Calculations with GFN1-xTB in tblite show at which strain along [0001] under uniaxial stress the transverse strain of Si9Ge5 (R3m) comes to 0.15 %, within 0.03 %. Only the settings -1.5, -0.75, +0.75 and +1.5 % are available for runs.

The search begins at +1.5 %, with a result of -0.33 %. The value so far is too low. It is known that a crystal that is stretched in one direction usually shrinks across it. The next run therefore used -0.75 % and gave 0.17 %. This is within the tolerance, and the search ends.